Finding the biaxial strain in the (110) plane at which WMoO6 (P4/nmm) reaches a chosen volume per atom

The aim here is a volume per atom of 14.057 Å³ for WMoO6 (P4/nmm), accurate to 0.020 Å³, and the setting to vary is the biaxial strain in the (110) plane. All runs use PBEsol in Quantum ESPRESSO 7.5. The calculations are limited to a fixed set of settings, namely -0.5, 0, +0.5 and +1 %, and no values in between are available.

The first run, at 0 %, gives 13.943 Å³.

The value so far is too low. Since stretching a crystal usually gives it more volume, the next setting should lie on the side this indicates, and so we take +0.5 %, which gives 14.069 Å³.

That lies within the tolerance of the target, so the search ends here.

For exactly 14.057 Å³, interpolation between the runs gives a setting of about +0.452 %.